## Which of the crystals of space group P3m1 reaches the wanted minimum direct gap

The question here is which of 8 crystals of space group P3m1 has a minimum direct gap of 0.406 eV, within 0.050 eV. The minimum direct gap is calculated for one candidate at a time with PBE+D4 in CP2K. A prior relaxation with PBEsol provided the crystal structures on which these calculations are based. The table below gives the mean atomic mass of each candidate, which is available before the search begins.

| candidate | mean atomic mass (u) |
|---|---|
| Al3Ga2InN6 | 35 |
| ZnHgS2 | 83 |
| Al3InN4 | 31 |
| MgZn2CdO4 | 41 |
| KLuCdH6 | 37 |
| Zn2HgTe3 | 119 |
| KLuZnH6 | 32 |
| SiC | 20 |

In earlier results for crystals of space group P3m1, crystals whose mean atomic mass is higher mostly have a minimum direct gap that is smaller, which serves as a guide for the selection.

The search starts with Al3Ga2InN6, and the calculation gives 1.312 eV.

With the last result too high, ZnHgS2 is chosen next for its higher mean atomic mass of 83 u. Its calculation gives 0.304 eV.

Since the result lies below the target, a crystal with a lower mean atomic mass is taken next: MgZn2CdO4, at 41 u, which gives 0.439 eV.

This crystal is therefore the one the search was looking for, and the search ends after three runs.